The question here is at which biaxial strain in the (11-20) plane the minimum direct gap of AlB3N4 (P3m1) reaches 6.61 eV, within 0.03 eV. Calculations with G0W0@PBE in VASP 6.6.1 are used to answer it. The calculations were performed on crystal structures previously relaxed with PBE. Only the settings -2, -1, 0, +1 and +2 % can be used for the calculations.

Starting at −2 %, the calculation gives 6.70 eV. The starting setting sat at the edge of what is available, and the value it produced is too high. That leaves only settings on one side. Running 0 % next gives 6.60 eV. This meets the tolerance, and no further runs are needed. If one interpolates between the runs, the 6.61 eV mark would be hit at roughly −0.20 %.